At which biaxial strain in the (001) plane does the density of MgHfZn4 (Pmma) reach 7.68 g/cm³, within 0.01 g/cm³? Calculations with PBE in VASP answer this. At settings other than -0.75, 0, +0.75 and +1.5 %, no runs can be done.

The search begins at 0 %, with a result of 7.75 g/cm³. So far the result is too high. Because stretching a crystal usually lowers its density, the search turns to +1.5 %. The run there gives 7.60 g/cm³. A straight line through the last two runs reaches the target at about +0.70 %. The nearest available setting, +0.75 %, gives 7.68 g/cm³. The target of 7.68 g/cm³ is met within the tolerance, and the search is complete after three runs.